Among 9 films with (010) faces, one is sought whose ionisation energy is 5.033 eV within 0.200 eV. Calculations with PBE0@PBE in GPAW are run on one candidate after another. Relaxation of the structures was done separately, with PBEsol. For reference, the table below gives the band gap of the candidates, taken from earlier calculations.

| candidate | crystal structure | film | band gap (eV) |
|---|---|---|---|
| HfSnO4(010) | P2_1/m | 6.9 Å | 5.3 |
| HfSiO4(010) | Cmmm | 13.0 Å | 4.1 |
| Ga2Se3(010) | Cc | 11.7 Å | 2.9 |
| LaYO3(010) | P2_1/m | 5.6 Å | 4.6 |
| SiGeN2O(010) | Cc | 11.3 Å | 4.6 |
| Ga3SbAsP(010) | Cm | 8.1 Å | 2.2 |
| GeSnO4(010) | Cmmm | 9.8 Å | 3.2 |
| GaInN2(010) | Cm | 5.0 Å | 2.4 |
| RbYCdAs2(010) | Cmc2_1 | 22.5 Å | 1.7 |

Among films with (010) faces, a larger band gap has mostly gone with a higher ionisation energy in earlier results. That guides the choice here.

The search opens with Ga2Se3(010), whose ionisation energy is 6.330 eV.

Since the result is too high, we turn to Ga3SbAsP(010), which has a smaller band gap (2.2 eV). It gives 5.630 eV.

That is too high, so next is a crystal with a smaller band gap. This is RbYCdAs2(010), at 1.7 eV, and it gives 4.165 eV.

The search stops here without a match. Going by the results so far and the rule behind the search, the crystal we want should have a band gap between 1.7 eV and 2.2 eV, but none of the untried candidates falls in that range. The closest result was for Ga3SbAsP(010), at 5.630 eV.